Wanted is the strain along [010] under uniaxial stress at which the uniaxial stress of TiTaSiGe (Pmm2) comes to -0.7 GPa, give or take 0.1 GPa. The answer comes from calculations with PET-OMat-S in UPET 0.3.1. The available settings are limited to -2, -1, +1 and +2 %.

The search begins at +2 %, which gives 0.8 GPa. So far the value is too high. It is known that more stretching needs more tensile stress. This points to +1 % as the next setting. The result is 0.5 GPa. A straight line through the last two runs reaches the target near -3.0 %. The nearest available setting is -2 %, which gives -1.7 GPa. Joined by a straight line, the last two runs reach the target at about -0.6 %. So the next run is at -1 %, the nearest setting available. It gives -0.7 GPa. This matches the target of -0.7 GPa within the tolerance. The search stops here.

The table lists each run described above, in order.

| strain (%) | uniaxial stress (GPa) |
|---|---|
| 2 | 0.8 |
| 1 | 0.5 |
| -2 | -1.7 |
| -1 | -0.7 |